**Searching among crystals that contain zirconium for a given bulk modulus**

There are 12 crystals that contain zirconium to choose from. We want one whose bulk modulus is 97 GPa, within 4 GPa, and we calculate one candidate at a time with MACE-MPA-0 in MACE. Earlier calculations give the volume per atom of each candidate. The table below lists these values.

```
candidate      structure  volume per atom (Å³)
Zr2Co3Os            R-3m                 14.66
Zr2WMoSi8           C222                 14.99
ZrHfSiGeS8           I-4                 19.02
ZrHfSi4Sn2O16      P-4m2                 11.09
Zr4TeS3O4             R3                 16.26
ZrNiSi2           Pmn2_1                 14.28
MgZr2N3Cl         P4/mmm                 13.89
ZrTaAl4             Imma                 17.01
ZrTa2Ge3           P-3m1                 18.62
CaZrSeO2          P4/mmm                 19.10
Zr3NbO8           I4/mmm                 11.19
BaLa2ZrO6         P2_1/c                 17.45
```

A trend from earlier results guides the choice. Among crystals that contain zirconium, those whose volume per atom is larger mostly have a bulk modulus that is lower.

1. We begin with MgZr2N3Cl. Its bulk modulus comes out as 151 GPa.
2. The value is above the target. We therefore choose ZrTaAl4, which has a larger volume per atom of 17.01 Å³, and obtain 133 GPa.
3. Too high. To bring the value down, we move to a larger volume per atom. The next candidate is CaZrSeO2 with 19.10 Å³, and it gives 98 GPa.

That is close enough to 97 GPa, and the search ends with this crystal.